Which of 10 films that contain gallium has a minimum direct gap of 3.654 eV, within 0.100 eV? The minimum direct gap is calculated for one candidate at a time, with PBEsol in GPAW 26.7.0.

The table below shows the mean nearest-neighbour distance for each candidate. The values come from earlier calculations.

| candidate | crystal structure | film | mean nearest-neighbour distance (Å) |
|---|---|---|---|
| AlGa2Sb3(010) | Imm2 | 19.5 Å | 2.64 |
| GaF3(10-10) | R-3c | 5.7 Å | 1.83 |
| GaIn2Sb3(010) | Imm2 | 20.3 Å | 2.71 |
| LiGaS2(11-20) | P3m1 | 3.8 Å | 2.23 |
| Ga2InAs3(100) | Imm2 | 6.1 Å | 2.49 |
| Al4GaAs5(100) | Imm2 | 6.0 Å | 2.45 |
| Ga5InAs6(010) | Cm | 18.2 Å | 2.47 |
| GaInSbAs(11-20) | R3m | 6.5 Å | 2.55 |
| GaAlAs2(11-20) | R3m | 8.0 Å | 2.45 |
| GaIn2As3(11-20) | P3m1 | 8.4 Å | 2.53 |

Among films that contain gallium, a larger mean nearest-neighbour distance mostly goes with a smaller minimum direct gap. This follows from earlier results and guides the search.

First, GaAlAs2(11-20) is calculated. The result is 1.426 eV. Too low. A crystal with a smaller mean nearest-neighbour distance is next. GaF3(10-10) has 1.83 Å and gives 3.671 eV. The result is close enough to the target of 3.654 eV. This crystal is the answer, found after two runs.